Crystals that contain nitrogen screened for a target effective electron mass

We search 15 crystals that contain nitrogen for an effective electron mass of 0.12 mₑ, within 0.02 mₑ. Each candidate needs its own calculation. These use PBE in VASP.

Previous calculations provide the band gap for all candidates. They are listed in the following table.

| candidate | band gap (eV) |
|---|---|
| Al6GaBN8 (P-42m) | 3.271 |
| Al6As3P2N (P31m) | 0.695 |
| ScB3N4 (P-43m) | 2.905 |
| YScGaInN4 (Pmm2) | 1.571 |
| YScAl3N5 (Imm2) | 1.069 |
| YSc2In2N5 (C2/m) | 1.416 |
| ScAlIn2N4 (P4mm) | 0.477 |
| Hf3Si3N8 (P-6) | 2.246 |
| YAlInN3 (I4mm) | 0.857 |
| Hf2SiGe3N8 (Pm) | 1.829 |
| Ge2SnN4 (Pm) | 0.858 |
| In3B5N8 (C2) | 2.078 |
| ZnSiN2 (P2_1/c) | 2.988 |
| YAl3Ga2N6 (Pmm2) | 0.387 |
| Li16Ta2N8O (R-3) | 3.406 |

Earlier data on crystals that contain nitrogen help here. In these, the effective electron mass is mostly larger where the band gap is larger. This tells us which candidate to try.

We start with YScAl3N5. The result is 0.39 mₑ. We are above the target. Next is ScAlIn2N4, with a smaller band gap of 0.477 eV. Its result is 0.13 mₑ. This is the crystal we were looking for. The search stops here.